The question addressed is which of 8 crystals of the NiAs type has a maximum atomic spin moment of 2.30 μB, within 0.07 μB. The maximum atomic spin moment is calculated one candidate at a time with PBE in CP2K. All calculations were performed on structures previously relaxed with PBEsol. The following table lists the density of states near the Fermi level of the candidates, taken from earlier calculations.

```
candidate	DOS within 0.2 eV of the Fermi level (states/eV per atom)
MnSe	0.59
CoPt	0.98
CoPd	0.99
CrSe	0.64
CoCu	0.84
VSe	0.76
FeSe	1.00
CrAs	0.55
```

Among crystals of the NiAs type, a higher density of states near the Fermi level has mostly been found together with a smaller maximum atomic spin moment in earlier results. The choice of the next candidate is guided by this.

1. A first calculation was made for CrSe, giving 3.78 μB.
2. Since the result was too high, CoPt was chosen next for its higher density of states near the Fermi level of 0.98 states/eV per atom. A value of 2.00 μB was obtained.
3. The value is too low. The search moves to a lower density of states near the Fermi level. For CoCu, with 0.84 states/eV per atom, the result is 1.69 μB.
4. Contrary to the rule of thumb, CoCu gave a value further from the target, which shows that the density of states near the Fermi level does not decide the matter alone. The search was then continued. To bring the result up, a candidate with a lower density of states near the Fermi level is needed. The next calculation is for VSe, with a density of states near the Fermi level of 0.76 states/eV per atom, and gives 2.33 μB.

With this result, the crystal sought is identified, and the search is stopped.